The question is which of 12 crystals that contain barium has an effective electron mass of 0.15 mₑ, to within 0.03 mₑ. Candidates are calculated one after the other with PBEsol in VASP.

The starting point is the minimum direct gap of each candidate, taken from earlier calculations. The table lists them.

| candidate | minimum direct gap (eV) |
|---|---|
| BaSrHfTiO6 (Pmmm) | 2.5 |
| BaHfIn2O6 (P4/mmm) | 1.7 |
| Ba3SeO2 (I4/mmm) | 1.7 |
| K5Ba2Sb3 (I4/mmm) | 0.6 |
| BaBe2N2 (I4/mcm) | 1.3 |
| BaMg2As2 (P-3m1) | 1.5 |
| Ba2HfTiO6 (P4mm) | 2.5 |
| BaSrH4 (P4/mmm) | 0.7 |
| Ba2SO (R-3m) | 2.0 |
| BaZr2O5 (C2/m) | 3.3 |
| BaTi2O5 (C2) | 2.6 |
| BaSrF4 (P4/mmm) | 6.6 |

Earlier results for crystals that contain barium show that a larger minimum direct gap mostly goes with a larger effective electron mass. This trend guides the choice of candidates. First, BaBe2N2 is examined. Its effective electron mass is 0.45 mₑ. The target lies below this value. The next crystal should have a smaller minimum direct gap, and K5Ba2Sb3, at 0.6 eV, is chosen. Its result is 0.17 mₑ. This is the crystal that was looked for. No further candidate needs to be examined.